Among 13 crystals of space group P3m1, we look for a band gap of 1.11 eV, allowing 0.08 eV. Candidates are calculated one after another with vdW-DF3-opt1 in Quantum ESPRESSO.

The table below lists the formation energy for every candidate, taken from earlier calculations.

```
candidate  formation energy (eV/atom)
AsTeI                         -0.2915
Al2PN                         -0.8046
GaB2SbP2                       0.0306
PTeI                          -0.1347
BaMg2AsP                      -1.0078
AlB2SbP2                      -0.0208
SbTeI                         -0.3995
MgZrN2                        -1.5325
ZrZnN2                        -1.1216
CaMg2AsP                      -1.0192
BiTeI                         -0.5125
InB2SbP2                       0.2293
AgGaS2                        -0.4784
```

Among crystals of space group P3m1, a higher formation energy has mostly gone with a smaller band gap in earlier results. We use this to pick candidates.

We start with SbTeI, which gives 0.75 eV.

The result is below the target. Next is Al2PN, with a lower formation energy of -0.8046 eV/atom, giving 0.00 eV.

For Al2PN, the value went the wrong way despite its formation energy, which shows that other factors matter too. The search goes on. Since the value falls short, we try MgZrN2, whose formation energy is lower at -1.5325 eV/atom. It gives 2.21 eV.

Drawing a straight line through the latest two results gives a formation energy of about -1.1702 eV/atom. We calculate ZrZnN2 (-1.1216 eV/atom) and obtain 2.07 eV.

To bring the value down, the search moves to a higher formation energy and takes BaMg2AsP (-1.0078 eV/atom), which gives 1.07 eV.

That matches the target of 1.11 eV, so this is the crystal sought.